## A wanted minimum direct gap within a set of crystals that contain germanium

We have 10 crystals that contain germanium and want one with a minimum direct gap of 1.730 eV, give or take 0.100 eV. The minimum direct gap is calculated with r2SCAN, using the unnamed code, for one crystal at a time. Before starting, it helps to look at what is already known. The volume per atom of each candidate has been calculated before and is given below.

| candidate | volume per atom (Å³) |
|---|---|
| SrGe2PbO6 (P4/mmm) | 11.17 |
| MgGeN2 (P3m1) | 11.93 |
| K2GeAs2 (Ibam) | 30.88 |
| GeS2 (P6_222) | 29.18 |
| Ti3GeO8 (C2/m) | 10.14 |
| Mg2SiGeO6 (R3) | 9.22 |
| GeSn3O8 (C2/m) | 11.35 |
| Si7Ge (Pmm2) | 20.44 |
| SiGe3 (P2/m) | 22.04 |
| TiZn2GeO6 (R3) | 9.85 |

Earlier results for crystals that contain germanium show that those with a larger volume per atom mostly have a smaller minimum direct gap. We use this to guide the choice.

The first candidate is Ti3GeO8, and its minimum direct gap comes out as 1.855 eV. To bring the result down, we pick a crystal with a larger volume per atom, namely SrGe2PbO6 at 11.17 Å³. The calculation gives 1.746 eV. This crystal meets the target of 1.730 eV within the tolerance, so it is the one we were looking for. The search took two runs.